Which pressure gives ScAuSn (half-Heusler) the wanted lattice parameter a

For ScAuSn (half-Heusler), we look for the pressure at which the lattice parameter a equals 6.386 Å to within 0.005 Å. Each run uses PBEsol in Quantum ESPRESSO 7.5. Calculations can be done at 0, 1.5, 3 and 6 GPa only, which sets the resolution of the answer.

A first run at 6 GPa yields 6.304 Å. Setting 1.5 GPa is tried next and gives 6.384 Å. The choice follows from the last result being too low, since pressure usually shortens the lattice parameters. With this, the target is met and the search is complete.